We want to find the number of layers at which BN (R3m) has a band gap of 5.27 eV, give or take 0.03 eV. To find it, we run r2SCAN calculations in GPAW. The atomic positions and cell shapes were relaxed in advance, using rev-vdW-DF2. The available settings are limited to 1, 2, 3 and 4 layers.

Starting at 4 layers, the result is 4.62 eV.

The value from the first run, made at one end of the range of settings, is too low. The remaining candidates all lie on one side of it. Taking 3 layers next, we get 4.80 eV.

The last step went the right way but not far enough, so we go on to 2 layers. It gives 5.05 eV.

Still short of the target, though closer. Going further, to 1 layer, we obtain 5.26 eV.

That is within the tolerance, so the search ends here.

For reference, here are all of these runs again, in the order they were carried out.

| layers | band gap (eV) |
|---|---|
| 4 | 4.62 |
| 3 | 4.80 |
| 2 | 5.05 |
| 1 | 5.26 |